For ZrO2 (P4_2/nmc), the question is which share of Zr replaced by Hf yields a volume per atom of 11.17 Å³, within 0.03 Å³. The answer is sought through MACE-MPA-0+D3(BJ) calculations performed with MACE 0.3.16. Calculations are available only at the following settings: 0, 25, 50, 75 and 100 %.

Starting at 0 %, the value obtained is 11.53 Å³. An extreme setting was used for the first run, and the resulting value exceeded the target. The remaining settings all lie on one side of it. Of these, 25 % came next and gave 11.43 Å³.

The straight line through the previous two results meets the target at about 90 %. Taking the nearest available setting, 100 %, the value obtained is 11.02 Å³. A straight line through the last two runs reaches the target at about 73 %. The nearest available setting, 75 %, gives 11.18 Å³. The target is thereby reached within the tolerance, which ends the search after a total of four runs.

All runs are summarised in the following table in chronological order.

```
share replaced (%)  volume per atom (Å³)
0                                  11.53
25                                 11.43
100                                11.02
75                                 11.18
```